At what biaxial strain in the (0001) plane is the mean nearest-neighbour distance of Ti2AlCuO6 (R3) equal to 1.9097 Å, within 0.0020 Å? PBEsol calculations in VASP 6.6.1 give the answer. The available settings are -1.2, 0, +1.2 and +2.4 %, and no others can be run.

The search starts at 0 %, with a result of 1.9000 Å.

The value so far is too low. Since stretching a crystal usually moves its atoms apart, the next setting is +2.4 %. It gives 1.9206 Å.

A straight line through the last two runs reaches the target at about +1.1 %. The nearest available setting is +1.2 %, which gives 1.9100 Å.

Close enough to the target. Search finished after three runs.

For reference, the runs above are listed here in the order they were done.

```
strain (%)  mean nearest-neighbour distance (Å)
0                                        1.9000
2.4                                      1.9206
1.2                                      1.9100
```